This brief records a search among 11 crystals of two elements for a density of 9.44 g/cm³ (tolerance 0.40 g/cm³). Each candidate is calculated in turn with VASP at the r2SCAN level.

Each candidate is listed below together with its known mean atomic mass.

```
candidate            mean atomic mass (u)
NbMo7 (C2/m)                         95.6
YSi2 (P6/mmm)                        48.4
HfIr2 (cubic Laves)                 187.6
Sc7Ti (P-6m2)                        45.3
AsTe (zinc blende)                  101.3
Mg2Pb (CdI2 type)                    85.3
BeS2 (Cccm)                          24.4
BaBr2 (fluorite)                     99.0
Na2S (Pnma)                          26.0
AgI (wurtzite)                      117.4
TaH2 (fluorite)                      61.0
```

In earlier results for crystals of two elements, the mean atomic mass and the density mostly rise together, so that a higher mean atomic mass tends to accompany a higher density. This informs the choice of candidate.

The first candidate is BaBr2, with a density of 4.29 g/cm³.

The result is too low, so a crystal with a higher mean atomic mass is taken next: AgI, with a mean atomic mass of 117.4 u. It gives 5.49 g/cm³.

A linear estimate places the target at a mean atomic mass of about 178.0 u. The closest remaining choice, HfIr2 with 187.6 u, returns 18.78 g/cm³.

For the target of 9.44 g/cm³, the mean atomic mass should lie between 117.4 u and 187.6 u, according to the results obtained and the rule applied throughout the search. No untried candidate falls within that window, and the search therefore ends here without a result. The closest value, 5.49 g/cm³, was found for AgI.